### Solution: a crystal among crystals of four elements with a set formation energy

Problem: find a crystal among 13 crystals of four elements with a formation energy of -1.4382 eV/atom, within 0.1000 eV/atom. Method: calculate the formation energy with HSE06 in the unnamed plane-wave code, candidate by candidate.

The mean atomic mass of every candidate is already known and is listed below.

| candidate | structure | mean atomic mass (u) |
|---|---|---|
| ZnTlAsSe | R3m | 105.9 |
| ZrTi3Ni4Ge4 | P-43m | 63.3 |
| NiAuPd4Sn2 | Pmmm | 114.8 |
| La4TeSO4 | Cmmm | 77.9 |
| MgBePb2As4 | I-4 | 93.4 |
| In2CuAgS4 | I-4 | 66.2 |
| YScAg2S4 | Cmm2 | 59.7 |
| Cs4Sn4BrCl11 | Pm | 73.8 |
| TiGeP2O | Cc | 39.7 |
| Zr3Al3Cu2Rh | P-62m | 65.0 |
| LuYAl2O6 | P4/mmm | 41.4 |
| Ba2TaBiO6 | C2/m | 76.1 |
| InNi4Sn2Sb | I4/mmm | 88.6 |

Among crystals of four elements, a higher mean atomic mass mostly goes with a higher formation energy, according to earlier results. We use this to choose the next candidate.

1. The first candidate is MgBePb2As4, with a formation energy of -0.1478 eV/atom.
2. The result is above the target. We therefore turn to a crystal with a lower mean atomic mass, namely In2CuAgS4 (66.2 u), and obtain -0.5965 eV/atom.
3. To bring the value down, we pick a crystal whose mean atomic mass is lower: LuYAl2O6, at 41.4 u. The result is -3.2923 eV/atom.
4. A linear estimate based on the last two results points to a mean atomic mass of about 58.5 u. We take YScAg2S4, whose mean atomic mass of 59.7 u is closest among those left, and get -1.4537 eV/atom.

Its value matches the target of -1.4382 eV/atom within the tolerance, and the search stops after four runs.